The question is which of 13 crystals of space group Cm that contain nitrogen reaches a density of 5.0 g/cm³, with a tolerance of 0.2 g/cm³. PBE calculations in VASP test one candidate at a time. Already available for each candidate is its mean atomic mass, as follows.

```
candidate    mean atomic mass (u)
TaNb3N4O4                    48.3
TaWCN                        97.7
YScAl2N4                     30.5
AlGaIn3N5                    51.1
InB2N3                       29.7
B5AsP2N2                     21.9
InBSbN                       65.3
Ga2B3Sb2N3                   45.7
Ba2Ti2N3F3                   46.9
AlGa2N3                      34.7
Sc2AlGaB2N6                  24.4
HfGePb2N4                    90.2
ZrSiN2O                      32.7
```

For crystals of space group Cm that contain nitrogen, earlier results show that the density is mostly higher when the mean atomic mass is higher, so the next candidate is chosen with that in mind. The first candidate is ZrSiN2O, and its density comes out as 3.7 g/cm³. The value falls short, so the next candidate has a higher mean atomic mass: Ga2B3Sb2N3 (45.7 u), giving 5.6 g/cm³. The result is too high. Next is AlGa2N3, whose mean atomic mass is lower at 34.7 u, and it gives 5.1 g/cm³. This crystal meets the target within the tolerance, which ends the search.